**Choice of biaxial strain in the (110) plane for a target volume per atom in MgAg (CsCl type)**

For MgAg (CsCl type), the volume per atom is to be brought to 18.427 Å³, within 0.030 Å³, by choice of biaxial strain in the (110) plane. Each run is a calculation with r2SCAN in the unnamed plane-wave code. Runs can be carried out at 0, +0.8, +1.6 and +2.4 % and at no other setting.

First run: 0 %, result 18.043 Å³. With the value too low, the next setting is chosen on the side indicated by physics: stretching a crystal usually gives it more volume. This gives +0.8 %, with the result 18.235 Å³. A straight line through the last two runs reaches the target at about +1.60 %. The nearest available setting is +1.6 %, which gives 18.421 Å³. The tolerance is met, so no further run is needed.